# Selecting from crystals that contain mercury by maximum zone-centre phonon frequency without LO shift

For 10 crystals that contain mercury, PET-MAD-S 1.6 calculations in UPET determine the maximum zone-centre phonon frequency without LO shift one crystal at a time until one matches 72.51 cm⁻¹ within 7.00 cm⁻¹. The following table gives the known mean atomic mass for all candidates.

| candidate | structure | mean atomic mass (u) |
|---|---|---|
| LiMgHg | half-Heusler | 77.3 |
| CsHg4As3 | P4/mmm | 145.0 |
| Mg2Hg3Te4Se | Imm2 | 124.0 |
| Au2HgSnTe2S2 | Fmm2 | 129.1 |
| Ag2HgBi | F-43m | 156.3 |
| Cd2HgTeS2 | P3m1 | 102.9 |
| Cd2HgTe2S | P3m1 | 118.8 |
| Cs2HgGeBr6 | P4/mmm | 101.8 |
| MgZn3HgSe5 | R3m | 81.6 |
| Hg2SeS | P6_3mc | 128.1 |

In earlier results, crystals that contain mercury whose mean atomic mass is higher mostly show a maximum zone-centre phonon frequency without LO shift that is lower. The choice of candidates relies on this.

The first candidate is Cd2HgTe2S, with a maximum zone-centre phonon frequency without LO shift of 242.31 cm⁻¹. The result exceeds the target. We pick Ag2HgBi, with a higher mean atomic mass of 156.3 u, and obtain 72.84 cm⁻¹. Ag2HgBi meets the target with 72.84 cm⁻¹, after two runs.